# The volume per atom of SnPbTe2 (P4/nmm) as a function of biaxial strain in the (100) plane: locating the target

For SnPbTe2 (P4/nmm), we are looking for the biaxial strain in the (100) plane that gives a volume per atom of 33.7 Å³ within 0.1 Å³. Each run is a PBEsol calculation in VASP 6.6.1. Only 0, +1, +2 and +3 % are open to us as settings for the runs.

At 0 %, the starting point, the result is 32.3 Å³. Our current value is too low, and stretching a crystal usually gives it more volume. That tells us which side to search, so the next setting was +2 %, giving 33.2 Å³. A straight line through the last two runs reaches the target at about +3.1 %. The nearest setting we can use is +3 %, which gives 33.7 Å³. The target is reached at +3 %, with a result of 33.7 Å³. In all, the search needed three runs.